This section searches for the share of S replaced by Te that gives CaS (rock salt) a bulk modulus of 42.29 GPa, within 1.00 GPa, using PET-OMAD-S in UPET 0.3.1. Calculations are available only at the following settings: 0, 25, 50 and 100 %.

The search begins with a run at 50 %, which gives 46.78 GPa. The value is too high. With only one run we cannot tell the direction, so we try 0 % next and get 61.65 GPa.

The result moved away from the target. A run on the other side, at 100 %, gives 42.01 GPa. That is close enough: 42.01 GPa at 100 %. The search is finished after three runs.